## Adjusting pressure to reach a chosen lattice parameter a in BaMgSe2 (R-3m)

Goal: a lattice parameter a of 4.108 Å (tolerance 0.008 Å) for BaMgSe2 (R-3m), by adjusting the pressure. Method: PBE+D4 in CP2K. Only the settings 0, 2, 4 and 6 GPa are open to me for calculations.

The first run, at 0 GPa, gave 4.258 Å. So far the result is too high. It is known that pressure usually shortens the lattice parameters. On that basis I continued with 4 GPa, which gave 4.150 Å. From a straight line through the last two runs I expected the target near 5.6 GPa. The run at 6 GPa, the nearest setting, gave 4.106 Å. The result lies within the tolerance of the target, so no further runs are needed.